# Looking through crystals that contain tellurium for a given mean nearest-neighbour distance

Among 9 crystals that contain tellurium, which one reaches a mean nearest-neighbour distance of 3.0734 Å, to within 0.0200 Å? Candidates are calculated one by one with PET-OMAD-S in UPET 0.3.1.

Each candidate's mean atomic mass is already available and appears in the table below.

```
candidate,structure,mean atomic mass (u)
Cd3Te2Se,I-4m2,112
Cd3Te2Se,P3m1,112
Mg2ZnHgTe3Se,Pm,97
Cd6Te4SeS,P3,108
LiBiTe2,R-3m,118
InSbTe2,R-3m,123
Ge5Sn2Te7,C2/m,107
Ge2TeS,R-3m,76
NaBiTe2,R3m,122
```

Among crystals that contain tellurium, the mean atomic mass and the mean nearest-neighbour distance have mostly risen together in earlier results: where the mean atomic mass is higher, the mean nearest-neighbour distance is usually larger. The search uses this as a guide.

1. Starting with Cd3Te2Se (I-4m2), the mean nearest-neighbour distance is 2.7322 Å.
2. The value falls short, so I move to InSbTe2, where the mean atomic mass is higher (123 u). It gives 3.1092 Å.
3. A straight line through the last two results puts the target at a mean atomic mass of about 122 u. Of those left, NaBiTe2 comes nearest (122 u). It gives 2.9398 Å.

Summary after three runs: the search found no crystal. With 3.0734 Å as the target, the search rule and the results in hand place the wanted mean atomic mass between 122 u and 123 u, and no remaining candidate has a value there. The closest result was 3.1092 Å, for InSbTe2.